Our task is to find, among 9 crystals of space group P-6m2, a crystal whose transverse speed of sound equals 2.29 km/s within 0.07 km/s. Calculations with PET-MAD-S 1.6 in UPET 0.3.1 are carried out for one candidate at a time.

The table below lists the mean nearest-neighbour distance of the candidates, as obtained in earlier calculations.

```
candidate  mean nearest-neighbour distance (Å)
KSnPBr2                                  2.778
Ba2Li2CS                                 2.630
VRuGe                                    2.531
Hf2NbMoN4                                2.205
TiAl2Rh                                  2.615
TaMoC2                                   2.212
ZrTaNb2N4                                2.207
TiW2CN2                                  2.161
Ti4InGeC2                                2.310
```

Earlier results for crystals of space group P-6m2 show that those with a larger mean nearest-neighbour distance mostly have a lower transverse speed of sound. This guides the choice of the next candidate.

The search starts at TiW2CN2, whose calculated transverse speed of sound is 3.97 km/s. This is too high, so a crystal with a larger mean nearest-neighbour distance is taken next: TiAl2Rh, with a mean nearest-neighbour distance of 2.615 Å. It gives 3.12 km/s. Too high a value calls for a larger mean nearest-neighbour distance. The next candidate is KSnPBr2, at 2.778 Å, and it yields 1.96 km/s. Since the value is too low, the next candidate should have a smaller mean nearest-neighbour distance. We choose Ba2Li2CS (2.630 Å), which gives 2.29 km/s. This crystal is therefore the one sought, and the search ends here.